This entry searches 13 sheets that contain bromine for one with an electron affinity of 3.0 eV, within 0.1 eV. Each candidate is calculated in turn with HSE06@PBE in GPAW. The crystal structures were relaxed with PBE+D3(BJ) before these calculations.

The band gap of each candidate comes from earlier calculations and is collected in the following table.

| candidate | form | band gap (eV) |
|---|---|---|
| InBr3 | single layer | 4.027 |
| SbBr3 | 2 layers | 3.082 |
| LiBiBr4 | single layer | 3.338 |
| CaHBr | 2 layers | 5.529 |
| BiBr3 | 2 layers | 3.634 |
| Mg2Br3Cl | 2 layers | 5.961 |
| YBr3 | 2 layers | 5.240 |
| AuBr | 2 layers | 2.511 |
| NbIBrO | single layer | 1.640 |
| Nb3Br8 | 2 layers | 0.303 |
| MgZnBr4 | 2 layers | 4.667 |
| HfBrN | 3 layers | 3.331 |
| Re3Te2Se2Br | single layer | 1.288 |

Earlier results for sheets that contain bromine show that those with a larger band gap mostly have a smaller electron affinity, which helps guide the choice. First up is Re3Te2Se2Br, with a result of 4.8 eV. That is too high, so the next candidate has a larger band gap: YBr3, with 5.240 eV. It gives 3.0 eV. The result falls within the tolerance, so this crystal is the answer and no more candidates need checking.